Finding the biaxial strain in its plane at which TaS2 (single layer) reached the minimum optical phonon frequency we wanted

What we set out to find was the biaxial strain in its plane that brought the minimum optical phonon frequency of TaS2 (single layer) to 213.9 cm⁻¹ within 0.8 cm⁻¹, using PBE calculations in CP2K. Only the settings -1.5, -0.75, 0, +0.75 and +1.5 % are admissible for the calculations.

The first run, at 0 %, gave 217.9 cm⁻¹. That was too high, and from one run we could not tell which way to move, so we ran a second one at -1.5 %. It gave 224.6 cm⁻¹. From the last two runs, a linear estimate gave about +0.90 %. We could not run exactly there, so we took +0.75 % and got 214.0 cm⁻¹. So we had hit the target within the tolerance and stopped.